## Pressure required for a target band gap in AlN (wurtzite)

To find at which pressure the band gap of AlN (wurtzite) comes to 4.198 eV, within 0.010 eV, we ran calculations with PBEsol in ABINIT. Runs are possible at 0, 1.5, 3, 4.5 and 6 GPa and at no other setting.

We start at 0 GPa, which gives 4.104 eV. The starting setting sat at the edge of what is available, and the value it produced is too low. That leaves only settings on one side. Running 1.5 GPa next gives 4.165 eV. Drawing a straight line through the last two results gives about 2.3 GPa for the target. The closest setting that can be run is 3 GPa. It gives 4.224 eV. The search ends without a setting inside the tolerance. Settings 1.5 GPa and 3 GPa are neighbours, and their results bracket 4.198 eV without either falling within range. Of the two, 3 GPa comes closest with 4.224 eV. Interpolating linearly between them puts the target at about 2.3 GPa.